### Setting strain along [110] under uniaxial stress to reach a chosen band gap in WO3 (P-42_1m)

This brief records a search for the strain along [110] under uniaxial stress that brings the band gap of WO3 (P-42_1m) to 1.33 eV, to within 0.01 eV, using optB86b-vdW as implemented in VASP 6.6.1. The geometries were not optimised in these runs but taken from relaxations performed with r2SCAN. The runs were restricted to 0, +0.5, +1 and +1.5 %, and no other settings can be evaluated.

The run at +0.5 % returns 1.27 eV.

The value falls short of the target, and one run alone does not indicate the direction of change. A second run at 0 % yields 1.22 eV.

A straight line through the last two runs reaches the target at about +1.10 %. The nearest available setting, +1 %, gives 1.33 eV.

This meets the target within the tolerance. The search concludes after three runs.